In this part we want to find which of 14 crystals that contain nitrogen has a density of 7.53 g/cm³, within 0.40 g/cm³. The density is calculated for one candidate at a time with MACE-MPA-0 in MACE. To guide the search, the table shows the known mean atomic mass of each candidate.

```
candidate,mean atomic mass (u)
Hf4CN3 (Cmmm),96.00
ZrV4N5 (R-3m),36.50
LuY2N3 (Immm),65.80
TaMoCN (P3m1),75.73
SiPb2N4 (Imma),71.22
AlBN2 (R3m),16.45
TiTaCN (R3m),63.71
InBPN (P3m1),42.65
WN (rock salt),98.92
ScAlBN3 (P3m1),20.79
Zr2Nb4C3N3 (P3m1),52.68
HfVN2 (P-6m2),64.36
ZrNbCrN3 (I4mm),46.36
ScInN2 (P4/mmm),46.95
```

Earlier results for crystals that contain nitrogen show that those with a higher mean atomic mass mostly have a higher density. We used this to guide which candidate to try.

We started with TiTaCN, which gives 10.18 g/cm³. Since this is too high, the next candidate should have a lower mean atomic mass. We chose ZrNbCrN3 (46.36 u) and got 7.03 g/cm³. From a straight line through the last two results, the target lies at a mean atomic mass of about 49.11 u. The nearest candidate left is ScInN2, with 46.95 u, giving 6.36 g/cm³. With ScInN2 the value moved the wrong way, even though the rule of thumb said otherwise. The mean atomic mass alone does not settle it, so we went on. To bring the result up, we choose Zr2Nb4C3N3, whose mean atomic mass of 52.68 u is higher. Its result is 7.60 g/cm³. So this is the crystal we were looking for.